This example shows how to search 13 crystals of three elements for an effective hole mass of 0.578 mₑ, to within 0.070 mₑ, by calculating the effective hole mass of one candidate at a time with WC in FLEUR MaX-R8.1. Before these calculations, the crystal structures were relaxed with a different method, PBE.

Before we begin, it helps to look at the minimum direct gap of each candidate, known from earlier calculations.

| candidate | structure | minimum direct gap (eV) |
|---|---|---|
| CaPbF4 | P4/mmm | 4.75 |
| Al2TlP3 | I-4m2 | 0.94 |
| Tl5ICl4 | P4/mmm | 2.37 |
| TiGeO4 | Pmmm | 1.25 |
| Ga2CS | R3m | 1.06 |
| PbTiO3 | cubic perovskite | 1.62 |
| SiPbO3 | cubic perovskite | 3.15 |
| Zr2Pb3O7 | I4/mmm | 2.03 |
| KBH4 | F-43m | 6.36 |
| K2NaCl3 | I4/mmm | 4.82 |
| GaBP2 | R3m | 1.13 |
| CdPb2Se3 | P-3m1 | 0.48 |
| ZnSiN2 | P3m1 | 0.63 |

For crystals of three elements, earlier results suggest that the effective hole mass is mostly larger where the minimum direct gap is larger. This is our guide in choosing the next candidate.

The first candidate is CdPb2Se3. Its effective hole mass comes out as 0.358 mₑ. That is too low, so we pick a crystal with a larger minimum direct gap: Ga2CS, whose minimum direct gap is 1.06 eV. It gives 0.279 mₑ. For Ga2CS, the result moved away from the target, not towards it. The minimum direct gap clearly does not tell the whole story, so the search goes on. We are below the target, so we go to PbTiO3, whose minimum direct gap is larger at 1.62 eV. This gives 0.435 mₑ. A straight line through the last two results puts the target at a minimum direct gap of about 2.13 eV. Of the crystals left, Zr2Pb3O7 comes nearest, with 2.03 eV, and it gives 0.558 mₑ. This is close enough, so this crystal is our answer after four runs.